This record covers a search among 9 crystals that contain strontium for a minimum direct gap of 2.031 eV within 0.100 eV. The minimum direct gap of each candidate was calculated individually, using PBEsol in GPAW. Earlier calculations had given the following values of formation energy for the candidates.

```
candidate,formation energy (eV/atom)
Sr2TaAlO6 (Fm-3m),-3.147
RbSrInP2 (P-4m2),-0.431
Sr3SeO2 (P-3m1),-2.415
SrMoSnO6 (P312),-2.165
SrInAs (P3m1),-0.692
Sr3SbP (Pmm2),-0.841
BaSrTiSnO6 (Pmm2),-2.751
Sr2SO (P4/mmm),-2.257
SrZrO3 (Cmcm),-3.386
```

Among crystals that contain strontium, earlier data showed formation energy and minimum direct gap mostly moving in opposite directions: a higher formation energy usually meant a smaller minimum direct gap. Candidates were picked accordingly.

The first candidate was Sr2SO, with a minimum direct gap of 2.134 eV. Since the value exceeded the target, SrMoSnO6 was chosen for its higher formation energy of −2.165 eV/atom. The result was 2.091 eV. The requirement was met, and no further crystals were examined.